This exercise finds the share of Zn replaced by Mg giving ZnTe (zinc blende) a Young's modulus of 41 GPa, within 2 GPa. All runs are PBEsol calculations in VASP 6.6.1. The calculations can be set up for the following settings and no others: 0, 25, 50, 75 and 100 %.

The search begins at 75 %, with a result of 37 GPa. The result falls short of the target. A second run at 25 % is needed to see the trend, and it yields 51 GPa. A straight line through the last two runs reaches the target at about 61 %. The nearest available setting is 50 %, which gives 42 GPa. The result lies within the tolerance, and the target of 41 GPa is met after three runs.